You vary the biaxial strain in the (001) plane for GaAlP2 (Cm) until its volume per atom comes to 20.109 Å³ within 0.030 Å³. The calculations run in ABINIT 10.8.3 with PBEsol. For this task, you pick your runs from -0.8, 0, +0.8 and +1.6 % and from nothing else.

A first calculation at 0 % gives 20.298 Å³. The current value is too high. From physics we know that stretching a crystal usually gives it more volume, so −0.8 % is the sensible next choice. It yields 20.101 Å³. The value is within the tolerance, and the search ends after two runs. Between the runs, the value would hit exactly 20.109 Å³ near −0.768 %.